Finding a crystal with a chosen mean nearest-neighbour distance among crystals that contain indium

Among 11 crystals that contain indium, which one reaches a mean nearest-neighbour distance of 2.728 Å, within 0.020 Å? We calculate the mean nearest-neighbour distance with r2SCAN in GPAW, candidate by candidate. Each candidate's mean atomic mass is known in advance, as follows:

| candidate | mean atomic mass (u) |
|---|---|
| Ga4InSb5 (I-4) | 100.3 |
| InAu2Bi3 (P4/mmm) | 189.3 |
| AlGaIn2Sb4 (P-4m2) | 101.7 |
| AlGa2In2SbAs4 (Cm) | 81.8 |
| Ga2In4Sb3As3 (Pmn2_1) | 99.1 |
| LiInAuSn (F-43m) | 109.4 |
| In3P2N (P3m1) | 70.1 |
| AlIn2Sb2As (Imm2) | 95.8 |
| ZnInAsSe (R3m) | 83.5 |
| InAu3 (Cu3Au type) | 176.4 |
| AlGaInP3 (Cm) | 50.7 |

Earlier results on crystals that contain indium help here. Where the mean atomic mass is higher, the mean nearest-neighbour distance is mostly larger. The next candidate is chosen on this basis.

First candidate: InAu3, with a mean nearest-neighbour distance of 2.971 Å. The last result is too high. So the next candidate has a lower mean atomic mass: LiInAuSn, at 109.4 u. It gives 2.984 Å. LiInAuSn did not behave as the rule of thumb predicts. Its result is further from the target. The mean atomic mass is only part of the picture. We are above the target. We pick a crystal with a lower mean atomic mass. That is In3P2N, with 70.1 u, and it gives 2.360 Å. The linear estimate from the last two results is a mean atomic mass of about 93.3 u. Among the remaining candidates, AlIn2Sb2As is nearest, with 95.8 u. The result is 2.619 Å. Linear estimate from the last two results: mean atomic mass about 106.6 u. Closest remaining candidate AlGaIn2Sb4 (101.7 u) gives 2.715 Å. The target was 2.728 Å. This crystal meets it, so the search stops here.